### Setting the strain normal to the plane of AlP (zinc blende) by means of biaxial strain in the (001) plane

The task is to find the biaxial strain in the (001) plane at which the strain normal to the plane of AlP (zinc blende) reaches 1.1 %, within 0.1 %. Calculations with PBEsol in GPAW answer this. Calculations are available only at -1, -0.5, +0.5 and +1 %.

Run 1 is at +0.5 % and gives -0.5 %.

A result that is too low calls for a change of setting. The change is chosen because a crystal that is stretched in a plane usually gets thinner across it. -1 % is taken next. It yields 1.0 %. The tolerance is met. The search took two runs in total.